### Finding a crystal with the wanted band gap among crystals that contain calcium

The aim is to find, among 16 crystals that contain calcium, one whose band gap is 1.770 eV to within 0.200 eV. Each candidate is calculated in turn with HSE06, using VASP 6.6.1. We took structures that had already been relaxed with PBE. We already have the mean atomic mass for all candidates, as listed below.

| candidate | mean atomic mass (u) |
|---|---|
| CaMgAsI (Pmm2) | 66.6 |
| CaHgPbSe3 (P-6) | 114.1 |
| Ca2SiCO6 (R32) | 21.6 |
| Ca2ScTaO6 (Pmm2) | 40.2 |
| SrCa2Zr3O9 (P4/mmm) | 39.0 |
| BaCaTi2O6 (Fm-3m) | 36.9 |
| CaTiSO2 (P4/mmm) | 30.4 |
| Ca2Ag2SbAs (Pmm2) | 82.1 |
| CsCaBrCl2 (P4/mmm) | 64.8 |
| BaCa2F6 (Immm) | 36.8 |
| BaCa2PbO (P4/mmm) | 88.1 |
| CaCdCo4O8 (F-43m) | 36.9 |
| CaCO3 (R3m) | 20.0 |
| Ba2SrCaTi4O12 (I4/mmm) | 39.3 |
| CaTiO3 (Imma) | 27.2 |
| Ba2CaPbO (P4/mmm) | 107.6 |

Among crystals that contain calcium, a higher mean atomic mass has mostly gone with a smaller band gap in earlier results. We use that to guide the choice.

The search begins with CaTiO3. Its band gap is 3.604 eV. The value lies above the target, and Ca2ScTaO6, whose mean atomic mass of 40.2 u is higher, is tried next. The result is 4.302 eV. With Ca2ScTaO6, the result went the wrong way despite the rule of thumb. The mean atomic mass is not the whole story, but we continue. Being too high, this points towards a higher mean atomic mass. The candidate CaMgAsI, with a mean atomic mass of 66.6 u, gives 1.764 eV. That matches the target of 1.770 eV, and the search ends after three runs.